Question: what strain along [1-100] under uniaxial stress gives MoS2 (P6_3/mmc) a minimum direct gap of 2.216 eV, within 0.007 eV? The runs below use HSE06+D3(BJ) as implemented in VASP. I used structures that had already been relaxed with r2SCAN+D3(BJ). The settings I can compute are limited to -3, -2, -1 and 0 %.

At −1 %, the result is 2.156 eV.

The value is below the target. To find the direction, I run a second point at 0 %, which gives 2.104 eV.

Fitting a straight line to the last two runs, I expect the target near −2.2 %. The run at −2 %, the nearest option, gives 2.213 eV.

This result lies within the tolerance of the target, and I stop after three runs.